# Which share of N replaced by As brings NbN (I4_1md) to the target volume per atom?

This part looks for the share of N replaced by As that gives NbN (I4_1md) a volume per atom of 12.8 Å³, within 0.3 Å³. All runs use PBE in VASP 6.6.1. We can only run the calculation at 0, 25, 50, 75 and 100 %.

At 50 %, the first run gives 15.5 Å³. The value is too high. With a single run we cannot yet tell the direction, so the next run is at 0 %, which gives 10.9 Å³. The linear estimate from the last two runs is about 21 %. The nearest setting we can use is 25 %, and it gives 12.8 Å³. That is inside the tolerance for a target of 12.8 Å³, so we stop after three runs.